The aim here is to find the pressure at which TaAlO4 (P-4m2) attains a minimum direct gap of 3.196 eV, to within 0.008 eV. The minimum direct gap is computed with PW91 in FLEUR MaX-R8.1. Structural relaxation had been carried out beforehand with PBE, and these structures were used without change. It should be kept in mind that the calculations were restricted to 0, 4, 8, 12 and 16 GPa.

The first run, at 12 GPa, gives 3.167 eV. This is too low, and a single run does not show which way to go, so a second run is made at 8 GPa. It gives 3.129 eV. The last two runs, joined by a straight line, point to roughly 15.1 GPa. At 16 GPa, the closest setting available, the value is 3.201 eV. That result is close enough to the target, so no further runs are needed. In total the search took three runs.

The following table summarizes each of the runs described above, in order of execution.

```json
[
  {"pressure (GPa)": 12, "minimum direct gap (eV)": 3.167},
  {"pressure (GPa)": 8, "minimum direct gap (eV)": 3.129},
  {"pressure (GPa)": 16, "minimum direct gap (eV)": 3.201}
]
```